# Crystals that contain iron: which one has the wanted density

The question is which of 11 crystals that contain iron has a density of 4.4 g/cm³, within 0.2 g/cm³. The density is calculated with PET-OMat-S in UPET 0.3.1, one candidate at a time. The mean atomic masses of all candidates are known in advance. They are shown below.

```
candidate  structure  mean atomic mass (u)
FeCo2Pd2        C2/m                  77.3
Fe7CoN2       P4/mmm                  47.8
FeCu6GeS8      F-43m                  47.9
Sc2FeBiO6         R3                  45.1
Mn2Fe3Co7       Fmmm                  57.5
Fe2PdPt         P3m1                 103.3
VFeO3            R3c                  31.0
Fe5Co4Pt      P4/mmm                  71.0
Cd3FeO4         Fmmm                  57.1
FeCuB8          C2/m                  20.6
FeCo7         P4/mmm                  58.5
```

Candidates are chosen with one trend in mind. In earlier results for crystals that contain iron, those with a higher mean atomic mass mostly show a higher density.

The search starts with Cd3FeO4. The result is 6.1 g/cm³.

The value is too high. The next crystal, Sc2FeBiO6, has a lower mean atomic mass of 45.1 u. The result is 6.0 g/cm³.

This is too high. So a crystal with a lower mean atomic mass is next: VFeO3, with 31.0 u. It gives 4.9 g/cm³.

A straight line through the last two results puts the target at a mean atomic mass of about 24.6 u. Of the crystals left, FeCuB8 comes nearest, with 20.6 u. It gives 4.4 g/cm³.

The search ends with FeCuB8, at 4.4 g/cm³. It took four runs.